Density of Si3N4 (P31c) as a function of strain along [0001] under uniaxial stress

At what strain along [0001] under uniaxial stress is the density of Si3N4 (P31c) equal to 3.087 g/cm³, within 0.004 g/cm³? PBE calculations in VASP give the answer. Calculations can be done at -2.4, -1.2, 0, +1.2 and +2.4 % and at no other setting.

The search starts at +2.4 %, with a result of 3.076 g/cm³. The value so far is too low. Since stretching a crystal usually lowers its density, the next setting is 0 %. It gives 3.117 g/cm³. A straight line through the two latest runs points to about +1.8 %. The run at +1.2 %, closest to it, gives 3.097 g/cm³. Between +1.2 % and +2.4 % the result crosses 3.087 g/cm³, yet neither setting lands within the tolerance. No setting in between is available. The nearest result is 3.097 g/cm³, from +1.2 %. Interpolating linearly gives about +1.8 %.